Calculations with PET-OMAD-S, run in UPET 0.3.1, are made one candidate at a time to find which of 11 crystals that contain germanium reaches a density of 3.8 g/cm³, within 0.2 g/cm³. The candidates and their known values of the mean atomic mass are given below.

```
candidate	mean atomic mass (u)
GeSn2C5 (Pmm2)	46.3
TaGe (P6_3/mmc)	126.8
TaGe2 (Fddd)	108.7
Mg8GePb3 (Pm-3m)	74.1
In2GeTe4 (I-4m2)	116.1
GeS2 (rutile)	45.6
Zn2GePbO6 (R3)	50.7
ZnAu2GeTe4 (I-4)	130.3
TaVSiGe (Pmmm)	83.2
SiGe6Sn (R3m)	72.8
ZrSiGeC (R3m)	51.0
```

The choice here is guided by earlier results for crystals that contain germanium: a higher mean atomic mass mostly comes with a higher density. For ZnAu2GeTe4, the first candidate, the calculated density is 7.3 g/cm³. Since the value is too high, we turn to TaVSiGe, with a lower mean atomic mass of 83.2 u. The result is 9.4 g/cm³. Contrary to the rule of thumb, TaVSiGe took the value further from the target. The mean atomic mass is clearly not all that counts, and the search continues. To bring the value down, the search moves to a lower mean atomic mass. With 45.6 u, GeS2 is chosen, and it gives 3.9 g/cm³. With this result, the search has found its crystal after three runs.